Which of 14 crystals of space group Imm2 that contain carbon has a formation energy of 1.14 eV/atom, within 0.04 eV/atom? To answer this, rev-vdW-DF2 calculations are run in VASP 6.6.1 on one candidate after another. The known values of the mean atomic mass for the candidates are collected in the following table.

| candidate | mean atomic mass (u) |
|---|---|
| Si3C2 | 22 |
| TiSi2C3 | 23 |
| HfSi4Ge2C3 | 47 |
| SnC | 65 |
| Si4Ge2PbC3 | 50 |
| TaSi2C3 | 46 |
| Si2GeC2 | 31 |
| ZrSi4Ge2C3 | 38 |
| Si4Ge2SnC3 | 41 |
| Si2SnC3 | 35 |
| Ge3C2 | 48 |
| GePb3C2 | 120 |
| Sn3C2 | 76 |
| Si3GeC2 | 30 |

For crystals of space group Imm2 that contain carbon, it is known from earlier results that the mean atomic mass and the formation energy mostly rise together: those with a higher mean atomic mass tend to have a higher formation energy. This served as a guide in choosing. For Si2GeC2, the first candidate, the formation energy is 0.58 eV/atom. This is too low, so a crystal with a higher mean atomic mass is tried next: Sn3C2, whose mean atomic mass is 76 u. It gives 0.90 eV/atom. The last two results define a straight line that reaches the target at a mean atomic mass of about 110 u. Of the candidates not yet calculated, GePb3C2 (120 u) is closest, and its result is 1.14 eV/atom. Since this lies within the tolerance, the crystal in question is the one sought, and the search stops after three runs.